The task: among 13 crystals that contain carbon, find one whose bulk modulus is 225.6 GPa, within 6.0 GPa. We run PET-MAD-S 1.6 in UPET for one crystal at a time.

The table below lists the formation energy for every candidate, taken from earlier calculations.

| candidate | formation energy (eV/atom) |
|---|---|
| Si4GeC (Imm2) | 0.245 |
| V6CN2 (P312) | -0.955 |
| HfSiC2 (P-4m2) | -0.148 |
| HfMoC (P31m) | -0.549 |
| Zr6Hf2C3N5 (C2) | -1.696 |
| TaWCN (Pmn2_1) | -0.663 |
| Ta2NbC3 (P-3m1) | -0.724 |
| Zr4CdGeC2 (P-6m2) | -0.805 |
| Si4GeC5 (P3m1) | -0.192 |
| Li3AgB4C4 (P2/m) | -0.263 |
| TaSi4Ge4C (R3m) | 0.332 |
| ZrHfSi2C4 (Cm) | -0.193 |
| HfTa2C3 (Immm) | -0.878 |

Earlier results give us a rule of thumb for crystals that contain carbon. When the formation energy is higher, the bulk modulus is mostly lower. This guides which candidate we try.

Our first calculation is for HfSiC2. It gives 170.3 GPa.

That is too low. So next we pick a crystal with a lower formation energy: TaWCN, at -0.663 eV/atom. It gives 290.4 GPa.

A linear estimate through the last two points gives a formation energy of about -0.385 eV/atom. Among the remaining crystals, Li3AgB4C4 is nearest (-0.263 eV/atom). We get 149.2 GPa.

Using a straight line through the last two results, we aim for a formation energy near -0.479 eV/atom. The best match left is HfMoC, at -0.549 eV/atom. It gives 222.3 GPa.

This is the crystal we were looking for.